This page follows a search among 12 gallium-doped crystals that contain aluminium for a substitution energy of -0.282 eV, within 0.070 eV. Each candidate gets its own PBEsol calculation in VASP.

We start from the distance to the site's neighbours of each candidate, which earlier calculations provide. These values appear in the table below.

```
candidate    crystal structure                                                                defect  mean distance to neighbours (Å)
Mg2Mn3AlSe8               R-3m                                            Ga-doped, cell of 28 atoms                           2.4746
TiTaAl4                   Amm2                                            Ga-doped, cell of 36 atoms                           2.7967
ScAlN2                    R-3m                                            Ga-doped, cell of 28 atoms                           2.1323
Al7Co                     P2/m                                            Ga-doped, cell of 32 atoms                           2.8420
AlNiCu                    I4mm                                            Ga-doped, cell of 27 atoms                           2.6484
AlCuTe2                  I-42d                                            Ga-doped, cell of 32 atoms                           2.6436
InAlSb2                  P-4m2  Ga-doped, −2.25% biaxial strain in the (001) plane, cell of 32 atoms                           2.6492
Al2In3As4P                 R3m                                            Ga-doped, cell of 30 atoms                           2.4981
AlCo                      R-3m                                            Ga-doped, cell of 32 atoms                           2.6264
Al5InN6                     Cm                                            Ga-doped, cell of 24 atoms                           1.9781
Hf4Al3                  P6/mmm                                            Ga-doped, cell of 28 atoms                           2.9047
Al2In4PN5                   Cm                                            Ga-doped, cell of 24 atoms                           2.0173
```

For gallium-doped crystals that contain aluminium, earlier results link a larger distance to the site's neighbours to a lower substitution energy in most cases, and we pick candidates accordingly. Our first calculation, for Ga-doped Al2In3As4P, yields 0.280 eV. We need a lower result, so we take Ga-doped InAlSb2, with a larger distance to the site's neighbours of 2.6492 Å. The calculation gives 0.019 eV. A straight line through the last two results puts the target at a distance to the site's neighbours of about 2.8235 Å. Of the crystals left, Ga-doped Al7Co comes nearest, with 2.8420 Å. It gives -0.008 eV. Too high, so we pick Ga-doped Hf4Al3, with a larger distance to the site's neighbours of 2.9047 Å, and get -0.253 eV. That makes this crystal the one we want, and we stop here.